# Which of the crystals of three elements reaches a target minimum direct gap

Among 11 crystals of three elements, we look for one with a minimum direct gap of 2.3 eV, within 0.1 eV, calculating each candidate separately with LDA in GPAW 26.7.0. These calculations start from structures that had already been relaxed with PBEsol. The known values of the mean atomic mass for all candidates are as follows.

| candidate | mean atomic mass (u) |
|---|---|
| TiPtGe (half-Heusler) | 105.19 |
| GaInN2 (R-3m) | 53.14 |
| Cd4HgS5 (P3m1) | 81.05 |
| ScInN2 (R3m) | 46.95 |
| MgTiO3 (R-3) | 24.03 |
| ZnBeS2 (R3m) | 34.63 |
| Ge3SnTe4 (Pm) | 105.88 |
| GaInO3 (R3c) | 46.51 |
| Zr3TiO8 (P-4m2) | 37.46 |
| HfTiO4 (Cmmm) | 48.39 |
| NbBiO4 (P-4m2) | 60.98 |

For crystals of three elements, earlier results suggest that the mean atomic mass and the minimum direct gap tend to move in opposite directions. Candidates with a higher mean atomic mass are therefore expected to have a smaller minimum direct gap. The first candidate is GaInN2, and its minimum direct gap comes out as 0.5 eV. This is too low, so a crystal with a lower mean atomic mass is tried next: MgTiO3, whose mean atomic mass is 24.03 u. It gives 3.6 eV. Next comes Zr3TiO8, whose mean atomic mass of 37.46 u is closest to the linear estimate of 36.24 u. Its result is 2.3 eV. This crystal meets the target within the tolerance, which ends the search after three runs.